# Screening films that contain indium for a chosen value of the ionisation energy

This section seeks, among 13 films that contain indium, one whose ionisation energy is 4.99 eV within 0.06 eV. Each candidate is calculated in turn with r2SCAN in VASP.

For each candidate, the band gap is already known from earlier calculations and is given in the following table.

```
candidate        crystal structure    film  band gap (eV)
In2SbAs(11-20)                 R3m   6.7 Å           0.55
In3SbAsP(010)                   Cm   4.4 Å           1.77
Al2In2BP5(010)                  Cm   5.8 Å           0.63
AlIn2SbP2(010)                Imm2  10.7 Å           0.67
GaInAsN(11-20)                P3m1   3.7 Å           2.10
Al2InSb2As(010)                 Cm   6.6 Å           0.44
In3AsP2(11-20)                P3m1   8.4 Å           1.46
InCuSe2(110)                 I-42d   4.1 Å           1.65
Sc3InN4(100)                I4/mmm   6.8 Å           1.65
Al2InN3(110)                Cmc2_1  14.7 Å           2.10
Sc2InN3(010)                  Immm   6.9 Å           1.55
InBP2(11-20)                  P3m1   3.6 Å           1.10
Ga4InP5(010)                    Cm   3.9 Å           2.16
```

For films that contain indium, earlier results indicate that a larger band gap usually comes with a higher ionisation energy. The search uses this as a guide.

Starting with In3SbAsP(010), the calculation gives 5.30 eV. Too high a result points to a smaller band gap, and In3AsP2(11-20), at 1.46 eV, is calculated next, yielding 5.35 eV. Against the rule of thumb, In3AsP2(11-20) lands further from the target, which shows that band gap alone does not decide the outcome. The search goes on. To bring the value down, the next candidate is InBP2(11-20), whose band gap is smaller at 1.10 eV. The result is 5.43 eV. The result for InBP2(11-20) moved away from the target, against the rule of thumb, so band gap is not all that counts. The search continues. With the value too high, In2SbAs(11-20) follows, having a smaller band gap of 0.55 eV. It gives 4.96 eV. This crystal is therefore the one that was sought.